This section records a search for the pressure at which the density of states near the Fermi level of Ca2NbSnO6 (I4/m) equals 0.643 states/eV per atom to within 0.020 states/eV per atom. All runs used PBEsol in VASP. Only the settings 0, 2.5, 5 and 7.5 GPa are open to calculation here.

At 0 GPa, the first run gives 0.312 states/eV per atom.

The first run was at an extreme setting and gave a value that was too low. Only settings on one side of it remain, so I continued with 2.5 GPa, which gives 0.650 states/eV per atom.

This is within the tolerance, so I ended the search here.

Interpolated between the runs, the value of exactly 0.643 states/eV per atom lies at about 2.45 GPa.